Screening of crystals that contain sulfur for a specified formation energy

Using PBEsol in VASP, we calculated the formation energy for one candidate at a time in order to find which of 12 crystals that contain sulfur reaches -0.272 eV/atom within 0.030 eV/atom.

Below, the candidates are listed together with their previously known mean atomic mass.

| candidate | mean atomic mass (u) |
|---|---|
| CuAgAs2S2 (Pmc2_1) | 64 |
| MgCd4HgSeS5 (Cm) | 76 |
| CaYCu3S4 (P-43m) | 50 |
| Li2H2SO5 (P2_1) | 13 |
| Zn3CdSeS3 (R3m) | 60 |
| Mg3ZnTe2SeS (Pm) | 63 |
| Co3Ge2SeS (R3m) | 62 |
| Mg3Cd2Hg5TeSeS8 (Pm) | 88 |
| Tl4MoS4 (P-43m) | 116 |
| ScNbS4 (I-4) | 44 |
| ZrCrAgS4 (P2_1/m) | 54 |
| Rb2Pt3Se2S2 (Cmmm) | 109 |

For crystals that contain sulfur, previous calculations indicate that those with a higher mean atomic mass mostly also have a higher formation energy, and the next candidate was chosen on this basis.

The initial candidate was Mg3Cd2Hg5TeSeS8, whose formation energy came out at -0.573 eV/atom. Since the value was too low, Rb2Pt3Se2S2 was calculated next, its mean atomic mass of 109 u being higher. The result was -0.691 eV/atom. Against expectation, Rb2Pt3Se2S2 took the value further from the target. The mean atomic mass therefore does not determine the outcome on its own, and the search proceeded. With the result below the target, the search moved to Tl4MoS4, whose mean atomic mass is higher at 116 u, and obtained -0.274 eV/atom. This crystal thus satisfies the target of -0.272 eV/atom and concludes the search.